The aim is the biaxial strain in the (001) plane at which AlGaPN (Pmm2) has a volume per atom of 14.815 Å³ (tolerance 0.030 Å³). Runs were done with r2SCAN+D3(BJ) in VASP. There are no runs outside -2, -1, 0, +1 and +2 %, so intermediate settings cannot be checked.

First run, at 0 %: 14.942 Å³. The last value is too high, and stretching a crystal usually gives it more volume. The next setting is therefore -2 %, with a result of 14.657 Å³. Fitting a line through the last two results puts the target near -0.9 %. I ran the nearest setting, -1 %: 14.800 Å³. Within tolerance. The answer is -1 %, with 14.800 Å³ (three runs in total).